The candidates are 9 crystals of space group C2/m that contain oxygen, and the target is a minimum direct gap of 1.744 eV, within 0.100 eV. Calculations with PBE0 in the unnamed plane-wave code treat them one at a time. Geometries come from a separate, earlier relaxation with PBE. Known values of mean atomic mass for the candidates are as follows.

<table>
<tr><th>candidate</th><th>mean atomic mass (u)</th></tr>
<tr><td>MgGeO3</td><td>29.0</td></tr>
<tr><td>ZrTiZn2O6</td><td>36.6</td></tr>
<tr><td>TiZn2SnO6</td><td>39.3</td></tr>
<tr><td>MgSiO3</td><td>20.1</td></tr>
<tr><td>ZnCd3O4</td><td>58.3</td></tr>
<tr><td>Al2O3</td><td>20.4</td></tr>
<tr><td>V2Cd2O7</td><td>39.9</td></tr>
<tr><td>MgSnO3</td><td>38.2</td></tr>
<tr><td>HfTiZn2O6</td><td>45.3</td></tr>
</table>

Earlier results for crystals of space group C2/m that contain oxygen show that those with a higher mean atomic mass mostly have a smaller minimum direct gap, and this guides the choice of candidates.

The search opens with MgSnO3, at 4.439 eV.

Since the result exceeds the target, the next choice is ZnCd3O4, whose mean atomic mass of 58.3 u is higher. It yields 1.682 eV.

This is the crystal that matches 1.744 eV, found after two runs.